Among crystals of four elements: a crystal with a specified formation energy

The aim is to find, among 13 crystals of four elements, one with a formation energy of -1.675 eV/atom, to within 0.100 eV/atom. The formation energy is calculated with PBE in SIESTA, one candidate at a time. Earlier calculations supply the mean nearest-neighbour distance for the candidates, tabulated here.

```
candidate           mean nearest-neighbour distance (Å)
ZrHfCr2W2 (Imm2)                                  2.739
BaCaZr2O6 (Fm-3m)                                 2.269
TaFePb2O6 (P4/mmm)                                2.136
RbCd3HgAs3 (Pmm2)                                 2.897
LuYMgO4 (I4mm)                                    2.032
La2AlRuO6 (P4/mmm)                                2.086
BaSrRu2O6 (Fm-3m)                                 2.172
ScGa2In3N6 (Cm)                                   2.052
LiFePO4 (R-3)                                     1.678
ZrHf5C2N4 (P-3m1)                                 2.279
LaTiSO2 (P4/mmm)                                  2.248
LaPb2PS6 (C2/m)                                   2.473
Ba2FeNiF8 (Cm)                                    2.135
```

In crystals of four elements, as earlier results show, a higher formation energy mostly accompanies a larger mean nearest-neighbour distance. The search uses this as a guide.

First comes La2AlRuO6. Its formation energy is -2.698 eV/atom. Below target. Next is ZrHf5C2N4, whose mean nearest-neighbour distance is larger, at 2.279 Å. It returns -1.626 eV/atom. The search ends with this crystal, which meets the target after two runs.